To find the biaxial strain in the (010) plane at which the in-plane stress of Zr2NbV2Re (C2/m) comes to −8.455 GPa (within 0.700 GPa), I did a series of PBE calculations with CP2K 2026.2. The setup allows runs at -3, -1.5, +1.5 and +3 %, but not at any other setting.

At +3 %, the first result was 5.566 GPa. With the current value too high, and given that more stretching needs more tensile stress, the sensible next step was −1.5 %. It produced −3.736 GPa. From a linear estimate through the last two runs, the target should be at about −3.8 %. At −3 %, the nearest available setting, the result was −8.126 GPa. Since that falls inside the tolerance, no further runs were needed. In total it took three runs.